Finding the share of O replaced by P at which MoO3 (sheet) reaches a target film height

Here the share of O replaced by P is varied until the film height of MoO3 (sheet) comes to 6.703 Å, allowing 0.020 Å either way. Each run is an LDA calculation in SIESTA. Runs can be set up at 0, 4.17, 8.33 and 16.67 %, but not at any setting other than these.

The first calculation is at 0 % and yields 6.233 Å. The first run used a setting at one end of the range, and its value came out too low. That leaves only the settings on one side, so the next run uses 4.17 %. It gives 6.652 Å. The direction was right, but the step was too short. At 16.67 % the result is 7.066 Å.

The target lies between the results at 4.17 % and 16.67 %, so the next run is at 8.33 %, between the two. It gives 6.705 Å. That is within tolerance of the target, so the search stops here. Between the runs, an interpolation gives about 8.17 % as the setting for exactly 6.703 Å.